**Selecting one of the crystals of two elements by its minimum direct gap**

Calculations with OFR2 in VASP 6.6.1 search 9 crystals of two elements for a minimum direct gap of 2.808 eV, within 0.100 eV. One candidate is calculated at a time.

Each candidate's mean atomic mass is known beforehand, as listed below.

\begin{tabular}{lrr}
\hline
candidate & structure & mean atomic mass (u) \\
\hline
TeO3 & R-3c & 43.9 \\
CdSe & wurtzite & 95.7 \\
La2O3 & P-3m1 & 65.2 \\
CdSe & zinc blende & 95.7 \\
HfO2 & Pca2\_1 & 70.2 \\
MgS & P6\_3mc & 28.2 \\
SiTe2 & I-42d & 94.4 \\
BAs & R-3m & 42.9 \\
SrO2 & Cmcm & 39.9 \\
\hline
\end{tabular}

Earlier results for crystals of two elements suggest a rule. A higher mean atomic mass mostly comes with a smaller minimum direct gap. Candidates were chosen with this in mind. The search starts with BAs. The result is 2.112 eV. The result is below the target. So the next candidate has a lower mean atomic mass: MgS, at 28.2 u. It gives 3.706 eV. A straight line through the two latest results points to a mean atomic mass near 36.5 u. SrO2 has a mean atomic mass of 39.9 u, the closest among those left. The result is 2.817 eV. This crystal is the one sought. The search needed three runs in total.